# Matching a target maximum atomic spin moment within a set of films with (001) faces

In this protocol the maximum atomic spin moment of 14 films with (001) faces is calculated one crystal after the other with WC in FLEUR MaX-R8.1 until one of them reaches 6.841 μB within 0.300 μB. As a preliminary step, the crystal structures had been relaxed with PBEsol, and these structures were then used unchanged.

Values of the density of states near the Fermi level from earlier calculations are available for all candidates and are listed below.

```
candidate,crystal structure,film,DOS within 0.2 eV of the Fermi level (states/eV per atom)
Ni(001),fcc,10.4 Å,1.63
GdZr2P3(001),–,"8 Å, Zr at the surface",0.43
GdY2P3(001),–,"8 Å, Y at the surface",0.09
FeCo4Ru(001),–,"8 Å, Ru at the surface",1.16
MgNiO2(001),–,"8 Å, Ni at the surface",0.27
Fe4Co(001),I4/mmm,14.1 Å,1.08
FeCo2(001),–,"8 Å, Fe at the surface",1.05
MnO(001),rock salt,17.4 Å,0.48
NiCu4Ru2(001),–,"8 Å, Ru at the surface",1.34
Co2Rh(001),–,"12 Å, Co at the surface",1.48
MnFe2(001),Fmmm,11.9 Å,1.25
MgFe2O3(001),–,"13 Å, Fe at the surface",0.53
Ni2Au5Pd3(001),–,"12 Å, Ni at the surface",1.12
Al3Fe4(001),–,"10 Å, Al at the surface",0.74
```

Since earlier results for films with (001) faces show a smaller maximum atomic spin moment mostly accompanying a higher density of states near the Fermi level, this relation serves as a guide in the search.

The search starts with Fe4Co(001), whose maximum atomic spin moment is calculated to be 2.850 μB. The result is below the target, so we continue with GdY2P3(001), a candidate with a lower density of states near the Fermi level (0.09 states/eV per atom), and obtain 6.951 μB. With this value inside the tolerance, the crystal sought has been found, and the search ends after two runs.